Among 13 point defects in crystals that contain aluminium, I looked for one with a defect formation energy of 2.40 eV to within 0.40 eV, running PET-OMat-S in UPET 0.3.1 on one candidate after the other. The maximum shift of a host atom of each candidate is already known from earlier calculations:

| candidate | crystal structure | defect | max. shift of a host atom (Å) |
|---|---|---|---|
| Al5As2PN2 | R3m | Al vacancy (site 4 of 5), cell of 29 atoms | 0.39 |
| AlCo | R-3m | Co vacancy, cell of 31 atoms | 0.09 |
| Sc2AlIn2N5 | R3m | Al-on-In antisite (site 1 of 2), cell of 40 atoms | 0.15 |
| Mg2AlIN2 | I-4m2 | I vacancy, cell of 29 atoms | 0.34 |
| Al5Fe3 | P4/mmm | Al vacancy (site 3 of 3), cell of 31 atoms | 0.30 |
| Al2GaInN4 | I-4 | In-on-Ga antisite, cell of 40 atoms | 0.16 |
| Al4GaInN6 | P3m1 | Al vacancy (site 3 of 4), cell of 35 atoms | 0.34 |
| Cr2AlC | P6_3/mmc | Cr-on-Al antisite, cell of 32 atoms | 0.02 |
| AlN | wurtzite | N interstitial, cell of 37 atoms | 0.64 |
| TiTaAl6 | P4/mmm | Al-on-Ta antisite, cell of 32 atoms | 0.05 |
| Al3Ga5N8 | P3m1 | Al-on-Ga antisite (site 5 of 5), cell of 48 atoms | 0.06 |
| ScAlInN3 | P3m1 | H interstitial, cell of 25 atoms | 0.25 |
| ScAlGa2N4 | P-42m | Al-on-Sc antisite, cell of 32 atoms | 0.15 |

Earlier results for point defects in crystals that contain aluminium show that those with a larger maximum shift of a host atom mostly have a higher defect formation energy. That guides the choice of the next candidate. The search begins with the H interstitial in ScAlInN3, which gives 1.57 eV. The last result lies below the target. Going to a larger maximum shift of a host atom, the choice is the Al vacancy in Al5Fe3 with 0.30 Å, giving 2.45 eV. With this result inside the tolerance, the search is complete after two runs.